The exercise asked at which thickness of a film with (100) faces the ionisation energy of GeO2 (rutile) reached 8.75 eV, within 0.01 eV. Calculations with r2SCAN in the unnamed code were used to answer it. Only 6.6, 8.9, 11.1 and 13.3 Å were open to calculation, so the answer had to be chosen from among these values.

We began at 11.1 Å and obtained 8.78 eV. The value was too high. Since one run could not tell us the direction, we tried 6.6 Å next and obtained 8.87 eV.

The result had moved away from the target, so 13.3 Å, on the opposite side, was tried next, with 8.75 eV as the result. This was within the tolerance of the target, and the search ended after three runs.